Exercise: choosing among crystals that contain bismuth by minimum direct gap

Find, among 14 crystals that contain bismuth, one with a minimum direct gap of 1.25 eV within 0.07 eV. Each candidate is calculated in turn with r2SCAN+rVV10 in the unnamed code. Below, formation energy for each candidate, taken from earlier calculations.

| candidate | formation energy (eV/atom) |
|---|---|
| LiWBiO6 (Imma) | −1.665 |
| TaPb2BiO6 (Amm2) | −1.864 |
| Ca2NbBiO6 (Amm2) | −2.576 |
| Ge2BiSbTe5 (R3m) | −0.112 |
| InGeBi3Se7 (P3m1) | −0.435 |
| LaBiS2O (P4/nmm) | −2.027 |
| Cu2Bi2SeSO2 (P4mm) | −0.802 |
| Ba2TaBiO6 (Amm2) | −2.704 |
| Ca4Bi2O (I4/mmm) | −1.755 |
| KPb2BiO6 (I-42m) | −1.175 |
| BiSb5Te6Se3 (Cm) | −0.221 |
| GeBi4Te7 (P-3m1) | −0.225 |
| Bi4TeSO4 (Cmmm) | −1.053 |
| Bi4Sb2Te8S (C2/m) | −0.242 |

Earlier results for crystals that contain bismuth show that a higher formation energy mostly goes with a smaller minimum direct gap. This guides the choice.

We start with Cu2Bi2SeSO2: 0.83 eV.

To bring the value up, we choose a lower formation energy. KPb2BiO6 has −1.175 eV/atom and gives 1.28 eV.

The search ends here: this crystal is the one sought, after two runs.